Calculations with LDA in ABINIT 10.8.3, made for one candidate at a time, are used to identify which of 11 crystals that contain carbon has a minimum direct gap of 1.188 eV, within 0.100 eV. Before these calculations, all structures had been relaxed using PBE. Known values of the mean atomic mass for all candidates appear in the table below.

| candidate | structure | mean atomic mass (u) |
|---|---|---|
| SnC3 | P-4m2 | 38.69 |
| Si4GeC5 | I-4m2 | 24.50 |
| Si4SnC5 | I-4m2 | 29.11 |
| SiC | wurtzite | 20.05 |
| Si5SnC6 | P31m | 27.60 |
| SiC | zinc blende | 20.05 |
| VGaC2 | R3m | 36.17 |
| TaGaC2 | R3m | 68.67 |
| SrC2 | I4/mmm | 37.21 |
| SnC | wurtzite | 65.36 |
| Si3CO8 | C2 | 18.69 |

Earlier results for crystals that contain carbon show that those with a higher mean atomic mass mostly have a smaller minimum direct gap, and this guides the choice. As a starting point, SnC is calculated, giving a minimum direct gap of 0.858 eV. Since the result falls short of the target, the next candidate is SnC3, with a lower mean atomic mass of 38.69 u. Its result is 0.581 eV. The rule of thumb fails for SnC3, whose result moved away from the target, indicating that the mean atomic mass does not account for everything. More candidates follow. A lower mean atomic mass is needed after this low result, and Si4SnC5, at 29.11 u, is calculated next, giving 1.192 eV. The result matches the target of 1.188 eV within the tolerance, so this is the crystal that was looked for.